It is to be found which of 11 films with (001) faces that contain palladium reaches a net spin moment per atom of 1.31 μB to within 0.03 μB. For this, PBEsol calculations in Quantum ESPRESSO 7.5 are run on one candidate at a time. Earlier calculations provide the density of states near the Fermi level of every candidate, as shown below.

```
candidate     crystal structure                     film  DOS within 0.2 eV of the Fermi level (states/eV per atom)
Fe2CoPd(001)               Cmcm                    8.1 Å                                                        0.9
Co2Pd3(001)                   –  10 Å, Co at the surface                                                        1.3
NiPd(001)                  C2/m                    8.6 Å                                                        1.5
Co2Pd(001)                 Immm                   15.8 Å                                                        1.1
NiPd3(001)                 C2/c                    4.4 Å                                                        1.6
Co3AgPd(001)                  –   8 Å, Ag at the surface                                                        1.1
Ni4Pd(001)                 C2/m                   10.6 Å                                                        1.7
Co3Pd2(001)                   –   8 Å, Pd at the surface                                                        1.2
Co3NiPd(001)                  –   8 Å, Ni at the surface                                                        1.3
CoPd(001)                  C2/m                    8.7 Å                                                        1.3
Ni2Pd(001)                 C2/c                    8.4 Å                                                        1.7
```

In choosing candidates, use is made of earlier results for films with (001) faces that contain palladium, in which a smaller net spin moment per atom was mostly found where the density of states near the Fermi level was higher. A first calculation was made for Ni2Pd(001), giving 0.61 μB. The value is too low. The search moves to a lower density of states near the Fermi level. For Co3NiPd(001), with 1.3 states/eV per atom, the result is 1.32 μB. This crystal is therefore taken to be the one sought, and the search is concluded after two runs.